Which of 13 films that contain sulfur has an electron affinity of 3.50 eV, within 0.06 eV? The electron affinity is calculated with PBEsol in GPAW, one candidate at a time.

From earlier calculations, the band gap is available for every candidate. These values are tabulated below.

```
candidate         crystal structure    film  band gap (eV)
LiInS2(11-20)                   R3m   5.6 Å           2.17
CdHgS2(10-10)                P6_3mc   7.2 Å           0.82
Zn2SeS(100)                  Pmn2_1   3.9 Å           2.95
Sn2PbSe2S(10-10)              P-3m1  10.9 Å           0.21
HfSnS4(110)                    Imma   5.1 Å           1.08
MgCdSeS(11-20)                  R3m   4.2 Å           2.61
Ag2GeS3(010)                 Cmc2_1   3.5 Å           1.40
Ge5Te3S2(010)                    Cm   8.0 Å           0.70
GeSn2Te2S(11-20)               P3m1   4.2 Å           0.99
HfSnS3(010)                    Pnma   5.5 Å           1.55
Cd3TeSeS(010)                    Cm   4.3 Å           2.00
Zn6TeSe3S2(100)                  C2  11.9 Å           1.63
LiGaS2(10-10)                 P-3m1  18.3 Å           1.32
```

For films that contain sulfur, a larger band gap has mostly been found together with a smaller electron affinity in earlier results. The next candidate was selected on this basis. For LiInS2(11-20), taken first, the electron affinity is found to be 3.72 eV. Above target, hence a candidate with a larger band gap: MgCdSeS(11-20) (band gap 2.61 eV) gives 3.62 eV. To bring the value down, Zn2SeS(100) is calculated (band gap 2.95 eV, larger): 3.20 eV. Closest result so far: 3.62 eV, for MgCdSeS(11-20). By the guiding rule and the computed values, the wanted band gap should fall between 2.61 eV and 2.95 eV. No untried candidate is found there, so the search toward 3.50 eV is closed after three runs.